CdS (P6_3mc): band gap as a function of biaxial strain in the (10-10) plane

Which biaxial strain in the (10-10) plane gives CdS (P6_3mc) a band gap of 0.813 eV? The tolerance is 0.005 eV. Runs with LDA in Quantum ESPRESSO 7.5 settle this. The crystal structures had been relaxed beforehand with PBEsol. Runs are available only at the following settings: 0, +0.5, +1 and +1.5 %.

The first run, at 0 %, gives 0.849 eV.

The first setting tried was the outermost one available. The value it produced was too high. Only one direction is left open. The next run uses +1 % and returns 0.778 eV.

By a linear estimate, the target lies near +0.51 %. The next run uses +0.5 %, which is nearest. It gives 0.813 eV.

The result matches the target of 0.813 eV within the tolerance. The search stops after three runs.